A screen of films that contain lutetium for a chosen band gap

The task: find, among 9 films that contain lutetium, one with a band gap of 3.2 eV, to within 0.1 eV. Each candidate is calculated separately with PBE in VASP.

Here is the mean nearest-neighbour distance for each candidate, taken from earlier calculations.

| candidate | crystal structure | film | mean nearest-neighbour distance (Å) |
|---|---|---|---|
| CsRbLu2Se4(010) | C2/m | 4.2 Å | 2.9257 |
| Li2LuMg(110) | Heusler | 10.0 Å | 2.9878 |
| Lu2Sc2BiSb2P(11-20) | – | 9 Å, P at the surface | 2.7393 |
| LaLuO3(100) | Pnma | 12.0 Å | 2.2046 |
| Lu2BiP(001) | – | 12 Å, P at the surface | 2.8303 |
| LuYAs2(001) | – | 12 Å, Lu at the surface | 2.8459 |
| LuF3(11-20) | P-3m1 | 3.9 Å | 2.1296 |
| LuAuSn(110) | half-Heusler | 7.1 Å | 2.8696 |
| LuSc2N3(010) | Immm | 4.6 Å | 2.1671 |

For films that contain lutetium, a larger mean nearest-neighbour distance mostly means a smaller band gap. We use this to choose the next candidate.

We start with CsRbLu2Se4(010). The result is 2.5 eV.

The result is below the target. Next: a crystal with a smaller mean nearest-neighbour distance, namely Lu2BiP(001) (2.8303 Å). Result: 0.0 eV.

The result for Lu2BiP(001) moved away from the target. This goes against the rule of thumb. So mean nearest-neighbour distance is not all that counts. The search goes on. Since the result is too low, we choose a crystal with a smaller mean nearest-neighbour distance. This is LaLuO3(100), at 2.2046 Å. Its result is 3.2 eV.

So the search ends with this crystal, close enough to 3.2 eV.